A crystal with a chosen mean nearest-neighbour distance from among crystals that contain oxygen

Using MACE with MACE-MPA-0, we calculate the mean nearest-neighbour distance of 10 crystals that contain oxygen, one at a time, until one reaches 2.15 Å within 0.02 Å.

The table below gives the known mean atomic mass of every candidate.

```
candidate,mean atomic mass (u)
ZrZn2SiO6 (R3),34.61
ScInSi2O7 (C2),29.81
Sr2TiSnO6 (Amm2),43.78
HfTi2MoO8 (C2/m),41.51
CeScO3 (P3m1),46.61
TiO (WC type),31.93
GaFeO3 (R32),34.71
LiAsO3 (R-3c),25.97
Ba3Ti2SnO9 (Cm),51.36
CaTa2O6 (P4_2/mnm),55.33
```

In earlier results for crystals that contain oxygen, candidates with a higher mean atomic mass were mostly those with a larger mean nearest-neighbour distance. This informs which one we try next.

HfTi2MoO8 comes first, and its mean nearest-neighbour distance is 2.00 Å. Since the value falls short, we try Ba3Ti2SnO9, whose mean atomic mass is higher at 51.36 u. It gives 2.15 Å. The search ends here, since this crystal is the one that matches 2.15 Å.